# Finding a target mean nearest-neighbour distance among crystals of three elements

Among 9 crystals of three elements, the search looks for one with a mean nearest-neighbour distance of 2.66 Å (within 0.02 Å). Each candidate is calculated separately with r2SCAN in the unnamed plane-wave code. The search uses the mean atomic mass of each candidate, already known and given in this table.

| candidate | structure | mean atomic mass (u) |
|---|---|---|
| Sc2CN | R-3m | 29.0 |
| NbPS4 | I-4 | 42.0 |
| Pb2TeSe | C2/m | 155.2 |
| LaNiSi | I4_1md | 75.2 |
| CoAuSi2 | Pmn2_1 | 78.0 |
| LuScF6 | P2/m | 41.7 |
| In4AsP3 | P-43m | 78.4 |
| RuWGe2 | Heusler | 107.5 |
| GaIn3As4 | P3m1 | 89.2 |

The choice of candidates is guided by earlier results for crystals of three elements. In these, a higher mean atomic mass has mostly come with a larger mean nearest-neighbour distance. First, NbPS4 is calculated. Its mean nearest-neighbour distance is 2.16 Å. The last result is too low, so a crystal with a higher mean atomic mass is next: RuWGe2, whose mean atomic mass is 107.5 u. It gives 2.66 Å. With this result the search is complete. It took two runs in total.